**The minimum direct gap across crystals of space group Cmm2: a search for one value**

The task: find, among 12 crystals of space group Cmm2, a crystal whose minimum direct gap is 3.5 eV, within 0.1 eV. Each candidate gets its own HSE06 calculation in VASP. PBEsol supplies the relaxed structures on which these calculations rest. We already know the mean atomic mass of every candidate, as the table shows.

| candidate | mean atomic mass (u) |
|---|---|
| Ti2SnPb3O9 | 65.3 |
| SiGeSn2O8 | 38.8 |
| HfSi2GeO8 | 36.3 |
| Si5Sn3 | 62.1 |
| Zn3PbSe2S2 | 78.2 |
| Zn3CdSe2S2 | 66.3 |
| ZrSi2GeO8 | 29.0 |
| Si2GeSnO8 | 31.3 |
| Mg5Cd3S8 | 44.7 |
| Zn2Cd3Hg3Se8 | 106.3 |
| ZrTi2Pb3O9 | 63.5 |
| Zr2GeSnO8 | 41.8 |

The choice follows a trend seen in earlier results for crystals of space group Cmm2. Those with a higher mean atomic mass mostly have a smaller minimum direct gap. The first candidate is Zn3PbSe2S2. It gives 2.5 eV. Too low. A lower mean atomic mass should help, so we try Si5Sn3 (62.1 u) and get 0.3 eV. Contrary to the rule of thumb, Si5Sn3 takes us further from the target. Clearly, the mean atomic mass is not all that counts. Since the value lies below the target, we move to a lower mean atomic mass and take ZrSi2GeO8, at 29.0 u. It yields 4.3 eV. A straight line through the last two results puts the target at a mean atomic mass of about 35.6 u. Of the candidates left, HfSi2GeO8 comes nearest (36.3 u), and it gives 4.6 eV. Against the rule of thumb, HfSi2GeO8 leaves us further from the target, which shows the limits of the mean atomic mass as a guide. We need a lower value, so we choose Mg5Cd3S8, with a higher mean atomic mass of 44.7 u. Its result is 3.5 eV. With this crystal the search is complete after five runs, since it is the one we are looking for.